Among 13 crystals of three elements, we look for a minimum direct gap of 3.05 eV, within 0.20 eV. Calculations with PBEsol in Quantum ESPRESSO handle one candidate at a time.

For each candidate, the mean nearest-neighbour distance comes from earlier calculations. They are listed below.

| candidate | structure | mean nearest-neighbour distance (Å) |
|---|---|---|
| ZrSiO4 | I4_1/a | 1.739 |
| MgSiO3 | Pnma | 1.840 |
| NaCO2 | P2_1/c | 1.531 |
| SrSiN2 | P2_1/c | 1.940 |
| Hf3Si3N8 | C2 | 1.800 |
| GaInS3 | C2/m | 2.337 |
| NbAlO4 | P2_1/c | 1.919 |
| B2PN | Pmc2_1 | 1.690 |
| YAsO4 | I4_1/amd | 1.813 |
| Hf3SnO8 | Pm-3m | 2.184 |
| SrMg2Bi2 | P-3m1 | 3.028 |
| Si3SnO8 | Cmmm | 1.808 |
| YTaO4 | P2_1/c | 2.010 |

Earlier results for crystals of three elements show a pattern. Those with a larger mean nearest-neighbour distance mostly have a smaller minimum direct gap. That helps steer the search.

The first calculation is for SrMg2Bi2. It yields 0.49 eV. The result falls short. We turn to a crystal with a smaller mean nearest-neighbour distance: GaInS3, at 2.337 Å. Its result is 0.82 eV. The result is too low. The next pick is YAsO4, with a smaller mean nearest-neighbour distance of 1.813 Å. It returns 3.76 eV. By a linear estimate, the target sits at a mean nearest-neighbour distance of about 1.940 Å. The best match left is SrSiN2, whose mean nearest-neighbour distance is 1.940 Å. The calculation gives 3.05 eV. That result is close enough to the target of 3.05 eV. The search ends with this crystal.